Runs with PET-OMat-S in UPET 0.3.1 were carried out on Ge2SiN4 (spinel) to find the biaxial strain in the (001) plane that gives a volume per atom of 9.426 Å³, within 0.010 Å³. For this question, results can be obtained at -2.25, -1.5, -0.75 and 0 % only.

A first run was made at 0 %, giving 9.607 Å³. It is known that stretching a crystal usually gives it more volume. As the current value is too high, -0.75 % is chosen for the next run, and a value of 9.514 Å³ is obtained. According to a straight line through the last two points, the target lies at about -1.46 %. A run at the nearest setting, -1.5 %, yielded 9.424 Å³. This agrees with the target of 9.426 Å³ within the tolerance. The search is therefore completed, after three runs.